# Worked example: the thickness of a film with (100) faces at which AlInP2 (P-4m2) reaches a given electron affinity

At what thickness of a film with (100) faces does the electron affinity of AlInP2 (P-4m2) reach 4.141 eV, to within 0.030 eV? We answer this with calculations using r2SCAN in GPAW. We are restricted to the settings 6, 10, 14 and 18 Å, since runs are possible at these and at no others.

At 14 Å the calculation gives 4.249 eV. The value is above the target. One run alone does not show the direction to move in, so we try 10 Å next and obtain 4.300 eV.

The last step went the wrong way, so the next run is on the other side, at 18 Å. It gives 4.159 eV. This lies within the tolerance, so we are finished after three runs.